The aim here is to find the share of Ge replaced by Si at which ZrGe3O8 (P2/m) has a mean nearest-neighbour distance of 1.8713 Å to within 0.0050 Å. We address this with PBEsol in VASP 6.6.1. Runs are available at 0, 33.3, 66.7 and 100 % and at no other settings.

At 66.7 %, the starting point, the result is 1.8322 Å. That falls short of the target. To find out which way the setting should move, we ran a second calculation at 0 %, which gives 1.9170 Å.

Following a straight line through the two most recent runs, we expect the target around 36 %. At 33.3 %, the nearest available setting, we obtain 1.8739 Å. This is close enough to 1.8713 Å to satisfy the tolerance, and the search stops at this point.